This entry records a search for the biaxial strain in the (110) plane at which BaSrHf2O6 (I-42m) attains an in-plane stress of -3.811 GPa to within 0.700 GPa, using PET-OMAD-S in UPET. Calculations for this entry are available only at -2, -1, +1 and +2 %.

At -2 %, the starting point, the calculation yields -8.056 GPa. So far the result is too low. It is known that more stretching needs more tensile stress, so -1 % is the natural next step, and it gives -3.854 GPa. With this the result falls inside the tolerance, so no further runs are needed.